The question taken up next concerns WTeS (single layer): which biaxial strain in its plane gives it a minimum direct gap of 1.66 eV, to within 0.01 eV? It is settled by calculations with PBE in CP2K 2026.2. Calculations are available at -1, -0.5, 0, +0.5 and +1 % and at no other settings.

At +1 %, the starting point, the result is 1.42 eV. Since the first run sat at a limit of the range and undershot, the remaining candidates all lie on one side. Of these, 0 % comes next, with a result of 1.54 eV. Drawing a straight line through the two latest points, one expects the target at roughly -1.00 %. At -1 %, the nearest setting available, the calculation gives 1.66 eV. That is close enough to the target of 1.66 eV, so no further run is needed.